The thickness of a film with (11-20) faces at which Zn2SeS (P3m1) reaches the wanted band gap

In this part we want to find the thickness of a film with (11-20) faces at which the band gap of Zn2SeS (P3m1) reaches 2.24 eV, within 0.05 eV. To answer this we ran calculations with PBEsol+D3(BJ) in GPAW. All crystal structures come from an earlier relaxation with PBE. The calculations could be done at 4, 5.9, 7.9 and 9.9 Å only.

The first run, at 9.9 Å, gives 2.05 eV. The value from the first run, at the extreme setting, was too low. With only one direction left to go, we moved on to 5.9 Å. This run gave 2.35 eV. The target lies between the results at 5.9 Å and 9.9 Å, so we tried 7.9 Å, which lies between them. It gives 2.22 eV. We stopped here, since this result is within the tolerance. In total the search took three runs.